Searching over share of Ag replaced by Cu for a target effective electron mass in Ag4SO (P-43m)

Here we search for one setting. What share of Ag replaced by Cu brings the effective electron mass of Ag4SO (P-43m) to 0.414 mₑ? We accept any result within 0.004 mₑ. The runs use VASP with PBE+U. The available settings are 0, 25, 50 and 100 %. No values in between can be computed here.

We start at 25 %. The result is 0.402 mₑ.

We are too low, and one point says nothing about the slope. Next we run at 50 %, and get 0.424 mₑ. The search ends without a match. Settings 25 % and 50 % are neighbours, and the target of 0.414 mₑ falls between their results. Neither result is close enough. The nearer one is 50 %, at 0.424 mₑ. Drawing a straight line between them, we would expect the target at about 39 %.